At which pressure does the volume per atom of Al3Ni2 (P-3m1) come to 13.01 Å³, to within 0.03 Å³? Calculations with r2SCAN in the unnamed plane-wave code are used to find out. Calculations are available only at the following settings: 0, 2, 4 and 6 GPa.

The search starts at 2 GPa, with a result of 13.35 Å³. The current result is too high. Since pressure lowers the volume per atom, the next run uses 4 GPa, on the side this indicates. It gives 13.18 Å³.

A straight line through the last two runs reaches the target at about 6.0 GPa. The nearest available setting is 6 GPa, which gives 13.02 Å³. This meets the target of 13.01 Å³ within the tolerance, and the search stops here.

All runs are summarised below in the order of execution.

| pressure (GPa) | volume per atom (Å³) |
|---|---|
| 2 | 13.35 |
| 4 | 13.18 |
| 6 | 13.02 |